## Finding the biaxial strain in the (001) plane that gives TiNiSi2 (Pmn2_1) the volume per atom we want

The question here is simple: which biaxial strain in the (001) plane gives TiNiSi2 (Pmn2_1) a volume per atom of 12.56 Å³, to within 0.02 Å³? We answer it step by step with PBEsol calculations in VASP 6.6.1. Only the following settings are available for the runs: -0.8, 0, +0.8 and +1.6 %.

At +0.8 %, the first run comes out at 12.83 Å³.

With the value currently too high, we can use the fact that stretching a crystal usually gives it more volume. This points us to −0.8 %, which gives 12.56 Å³. That falls within the tolerance, and the search is complete.